Pressure needed for a given isotopically pure lattice thermal conductivity at 300 K in Si (P6_3/mmc)

This search varies the pressure for Si (P6_3/mmc). The target is an isotopically pure lattice thermal conductivity at 300 K of 119.2 W/(m K), give or take 0.3 W/(m K). The calculations use PET-OMat-S in UPET 0.3.1. We can run at 0, 2, 4 and 8 GPa. No other settings are possible.

First run: at 0 GPa, the value is 113.7 W/(m K).

The first run sat at the edge of the available settings. Its value came out too low. All remaining candidates lie on one side, and 4 GPa is next. It yields 119.2 W/(m K). This result meets the target. The search stops after two runs.